Search among crystals that contain bismuth for a given formation energy

Candidates are 11 crystals that contain bismuth. Want formation energy at -1.30 eV/atom, within 0.08 eV/atom. PBE in Quantum ESPRESSO 7.5, one at a time.

Earlier calculations give the volume per atom of each candidate. They are listed below.

| candidate | structure | volume per atom (Å³) |
|---|---|---|
| BiVO4 | P-4m2 | 12.351 |
| Ag2BiSb | P-6m2 | 25.335 |
| Y4NbBi2SbO14 | C2/m | 14.135 |
| CsBiP2Se6 | P2_1 | 32.070 |
| Ti3Bi4O12 | I4/mmm | 12.899 |
| Cd2BiTe6N | P31m | 28.626 |
| GaInBi2O6 | P-6m2 | 14.863 |
| NaLiBi2O6 | Cmmm | 13.749 |
| K4BiPO5 | Amm2 | 22.706 |
| AlBiO4 | P3_221 | 16.667 |
| Cs2BiAsO4 | C2 | 24.651 |

We pick using a trend seen before in crystals that contain bismuth. Those with a larger volume per atom mostly have a higher formation energy. The trend is not assumed beyond crystals that contain bismuth.

Started with K4BiPO5. Got -1.48 eV/atom.

Under target, so larger volume per atom next. Candidate Cs2BiAsO4, volume per atom 24.651 Å³. Result: -1.36 eV/atom.

This is the crystal we were looking for. The search ends.